# Matching a required surface energy within a set of films that contain magnesium

Calculations with LDA in VASP 6.6.1 were run one candidate at a time to find which of 13 films that contain magnesium gives a surface energy of 0.653 J/m² within 0.060 J/m². Previously calculated mean nearest-neighbour distances of the candidates are listed below.

| candidate | crystal structure | film | mean nearest-neighbour distance (Å) |
|---|---|---|---|
| MgSnO3(11-20) | R-3 | 7.9 Å | 1.9899 |
| LiMg2Sn(010) | Cm | 4.9 Å | 2.9404 |
| Mg2ZnO3(10-10) | P-3m1 | 10.3 Å | 1.9705 |
| MgTi2O5(001) | Cmcm | 14.8 Å | 1.8456 |
| MgCdTe2(11-20) | P3m1 | 4.5 Å | 2.7091 |
| MgAg2(001) | Immm | 4.4 Å | 2.7995 |
| MgO(001) | rock salt | 6.2 Å | 2.0729 |
| MgAl2InSi2(100) | Pmn2_1 | 4.0 Å | 2.5239 |
| MgGeN2(100) | Pna2_1 | 10.9 Å | 1.8530 |
| MgZn2CdO4(11-20) | P3m1 | 8.2 Å | 1.9327 |
| MgAl2(11-20) | P-3m1 | 5.9 Å | 2.8229 |
| MgGaInO4(11-20) | R3m | 8.3 Å | 1.9390 |
| MgHgS2(11-20) | R3m | 8.1 Å | 2.4038 |

The choice was guided by earlier results for films that contain magnesium, among which a larger mean nearest-neighbour distance mostly went with a lower surface energy. Run one was done for Mg2ZnO3(10-10) and gave 2.984 J/m². Too high. The next candidate, MgAl2(11-20), had a larger mean nearest-neighbour distance (2.8229 Å) and gave 0.915 J/m². Drawing a straight line through the last two points gave a mean nearest-neighbour distance of about 2.9308 Å. LiMg2Sn(010), with 2.9404 Å, was nearest among those left and yielded 0.695 J/m². This crystal matched the requirement, and the search ended after three runs.